A target substitution energy among tin-doped crystals

Goal: a substitution energy of 0.296 eV (tolerance 0.070 eV) among 13 tin-doped crystals. Method: PBEsol in VASP 6.6.1, one candidate per run. I start from the distance to the site's neighbours of the candidates, which earlier calculations have already determined. The values are listed below.

| candidate | crystal structure | defect | mean distance to neighbours (Å) |
|---|---|---|---|
| Ti3Al5 | Pmmm | Sn-doped, cell of 32 atoms | 2.8745 |
| InGaZnO4 | R3m | Sn-doped, cell of 28 atoms | 2.0387 |
| Sc2Ga3InN6 | Pm | Sn-doped, cell of 24 atoms | 2.2195 |
| Ga2InAsP2 | Imm2 | Sn-doped, cell of 30 atoms | 2.6402 |
| AlInP2 | P-4m2 | Sn-doped, cell of 32 atoms | 2.5918 |
| Sb | R-3m | Sn-doped, cell of 32 atoms | 3.0868 |
| NiSiAs | half-Heusler | Sn-doped, cell of 24 atoms | 2.5776 |
| GaBO3 | R-3c | Sn-doped, cell of 40 atoms | 1.9562 |
| Al4CuPt | R-3m | Sn-doped, cell of 24 atoms | 2.8161 |
| Al3Sb2As | P3m1 | Sn-doped, cell of 24 atoms | 2.7635 |
| In5BP2N4 | P3m1 | Sn-doped, cell of 36 atoms | 2.1230 |
| Al2Cu | antifluorite | Sn-doped, cell of 24 atoms | 2.5529 |
| AlFe3 | Fm-3m | Sn-doped, cell of 32 atoms | 2.5341 |

Among tin-doped crystals, earlier results indicate that a larger distance to the site's neighbours usually comes with a lower substitution energy. This tells me which candidate to try.

My first calculation was for Sn-doped Ti3Al5. It gave 0.153 eV. Since the value falls short of the target, I took Sn-doped Al4CuPt, whose distance to the site's neighbours is smaller at 2.8161 Å. The result was 0.336 eV. This is the crystal the search was meant to find, and no further candidates need checking.